The goal is a volume per atom of 14.31 Å³, within 0.01 Å³, for RuP2 (Pnnm). The setting to adjust is the strain along [100] under uniaxial stress, and each run uses MACE-MPA-0+D3(BJ) in MACE 0.3.16. For this exercise, the available settings are limited to 0, +1, +2 and +3 %.

At +1 %, the first run gives 14.35 Å³.

So far the result is too high, and it is known that stretching a crystal usually gives it more volume. The search therefore continues with 0 % and obtains 14.31 Å³.

The target of 14.31 Å³ is now met within the tolerance, and the search is complete.